**Crystals that contain nitrogen: selection by mean nearest-neighbour distance**

Calculations with PET-OMAD-S in UPET, made for one candidate at a time, are used to identify which of 12 crystals that contain nitrogen has a mean nearest-neighbour distance of 2.120 Å, within 0.020 Å. Known values of the mean atomic mass for all candidates appear in the table below.

```
candidate   structure  mean atomic mass (u)
HfTiSi4N8          Pm                  32.2
Hf4Ti2C3N3         Pm                  74.0
BSbN2           P-4m2                  40.1
HfTi3CN          Amm2                  58.0
Al5Ga2InN8         Cm                  31.3
BaCSNCl        P2_1/m                  46.2
ZrNb2RuN4       P-6m2                  54.3
YTiN2          P4/mmm                  41.2
TaNb2N3        I4/mmm                  68.1
Ti2NbW3N6        P3m1                  68.7
Ta3VW2N6         Pmm2                  87.1
ScGaInN3           Cm                  45.3
```

For crystals that contain nitrogen, earlier results indicate that the mean nearest-neighbour distance is mostly larger where the mean atomic mass is higher. This trend guides the choice.

For the first candidate, Hf4Ti2C3N3, the mean nearest-neighbour distance comes out as 2.195 Å.

Because the last result is too high, TaNb2N3 is chosen next for its lower mean atomic mass, 68.1 u. It yields 2.149 Å.

The value is above the target. Moving to a lower mean atomic mass, the search turns to HfTi3CN (58.0 u), which gives 2.107 Å.

With this value inside the tolerance, the search is complete after three runs.